### Searching crystals of space group R-3m that contain oxygen for a wanted band gap

Which crystal should we pick? The candidates are 15 crystals of space group R-3m that contain oxygen. The goal is a band gap of 2.6 eV, within 0.1 eV. We compute the band gap of each candidate separately, with PBE in CP2K.

From earlier calculations, we have the following values of formation energy.

| candidate | formation energy (eV/atom) |
|---|---|
| NbGeO4 | −1.73 |
| Hf2CO | −1.85 |
| Ba2HgB2O6 | −2.22 |
| K2Sn2O3 | −1.34 |
| Na2Li2SO | −1.11 |
| Mn3Cu2O5 | −1.11 |
| Na2Li2TeO | −0.88 |
| CoPtO2 | −0.83 |
| LaY3Zr4O14 | −3.48 |
| LiAg3O2 | −0.51 |
| LaTaO4 | −3.04 |
| Ca8ZnCdO10 | −2.58 |
| InAg3O2 | −0.19 |
| Na2Li2SeO | −1.04 |
| Cr3FeCo2O8 | −1.59 |

We can use a trend seen in crystals of space group R-3m that contain oxygen. Those with a higher formation energy mostly have a smaller band gap. Candidate one is NbGeO4, with a result of 0.0 eV. With the result below the target, the search moved to LaY3Zr4O14, whose formation energy is lower at −3.48 eV/atom, and obtained 3.2 eV. Draw a straight line through the last two results. It puts the target at a formation energy of about −3.15 eV/atom. Of the candidates left, LaTaO4 comes nearest, at −3.04 eV/atom. It gives 2.7 eV. This crystal is the one we were looking for.